At what biaxial strain in the (100) plane does the band gap of SiGeO4 (Cmmm) reach 3.546 eV, within 0.050 eV? We answer this with calculations using revPBE in FLEUR MaX-R8.1. The atomic positions and cell shapes come from an earlier relaxation with PBEsol. Only the following settings are available for runs: -2, -1, 0, +1 and +2 %.

At +1 %, the starting point, the result is 2.880 eV. This is too low, and one run cannot tell us which way to go. A second run at 0 % gives 3.156 eV. Drawing a straight line through the last two results, we expect the target near -1.4 %. We run at -1 %, the closest setting available, and obtain 3.431 eV. Still short of the target, we go on in the same direction to -2 %, which yields 3.702 eV. Between -2 % and -1 %, which are adjacent settings, the result crosses the target of 3.546 eV. Neither of them is within the tolerance, however. Of the two, -1 % comes closest with 3.431 eV. Drawing a straight line between the two results, we would expect the target at about -1.4 %.